**Searching crystals of the Cu3Au type that contain nickel for a chosen Debye temperature**

Let's find which of 10 crystals of the Cu3Au type that contain nickel reaches a Debye temperature of 422 K, within 9 K. The Debye temperature of each candidate comes from PBEsol in VASP 6.6.1, one at a time.

We can start from what earlier calculations tell us, namely the volume per atom of each candidate:

```
candidate  volume per atom (Å³)
Co3Ni                    10.375
Mg3Ni                    17.250
NiAg3                    15.033
Ni3Pt                    11.663
Ni3Ge                    10.958
Ni3Cu                    10.589
ZnNi3                    10.929
Ni3Au                    12.049
Cd3Ni                    17.166
Ni3Ag                    11.921
```

So for crystals of the Cu3Au type that contain nickel, the earlier results suggest a rule: when the volume per atom is larger, the Debye temperature is mostly lower. We use that to pick candidates.

So we try NiAg3 first, and the Debye temperature is 256 K.

The value is below the target, so we move to Co3Ni, with its smaller volume per atom of 10.375 Å³. It gives 542 K.

If we draw a straight line through the last two points, the target sits at a volume per atom near 12.329 Å³. The closest remaining candidate is Ni3Au, at 12.049 Å³, which gives 363 K.

Using a straight line through the two latest results, we'd want a volume per atom of about 11.497 Å³. Among those left, Ni3Pt is nearest at 11.663 Å³, and its result is 409 K.

The result is below the target, so we pick a crystal with a smaller volume per atom, namely ZnNi3 at 10.929 Å³, and get 427 K.

This result falls within the tolerance, which makes this crystal the one being looked for.